This entry looks for a longitudinal speed of sound of 5.89 km/s, to within 0.06 km/s, among 14 crystals that contain cobalt, calculating one candidate at a time with PET-OMat-S in UPET. Known mean atomic mass for all candidates:

| candidate | structure | mean atomic mass (u) |
|---|---|---|
| ScTaMnCo | P4mm | 84.94 |
| Ti3Co2Si3 | Cmcm | 43.22 |
| V2MnCoSb2 | R3m | 76.55 |
| Al6Co3PtRu2 | P4/mmm | 61.33 |
| Fe2Co2Ni3Pd | Pmm2 | 64.01 |
| Al2CoNi | P2_1 | 42.90 |
| AlCoNiIr | Pmmm | 84.21 |
| Co2NiMo | Pmm2 | 68.13 |
| FeCoNi2 | I-4m2 | 58.04 |
| Al3CoNiIr | P3m1 | 65.13 |
| AlCoPt | P3m1 | 93.67 |
| Mn2Co2Ni3Pd | Pmm2 | 63.78 |
| CoPt2RuSi4 | Pm | 82.81 |
| Ta4Co7Ag | C2/m | 103.68 |

Among crystals that contain cobalt, a higher mean atomic mass has mostly gone with a lower longitudinal speed of sound in earlier results, so the choice is made with that in mind.

1. Starting with ScTaMnCo, the result is 5.10 km/s.
2. Too low. Next is Al3CoNiIr, which has a lower mean atomic mass (65.13 u), giving 5.39 km/s.
3. Since this falls short, a candidate with a lower mean atomic mass is chosen: FeCoNi2 (58.04 u), which returns 5.79 km/s.
4. The result lies below the target, so the search moves to a lower mean atomic mass. Ti3Co2Si3, at 43.22 u, gives 7.31 km/s.

All four runs are done, and the search stops without a crystal that meets the target of 5.89 km/s. By the rule we followed and the values in hand, the mean atomic mass should lie between 43.22 u and 58.04 u. Among the candidates not yet tried, none lies there. Best so far: FeCoNi2, with 5.79 km/s.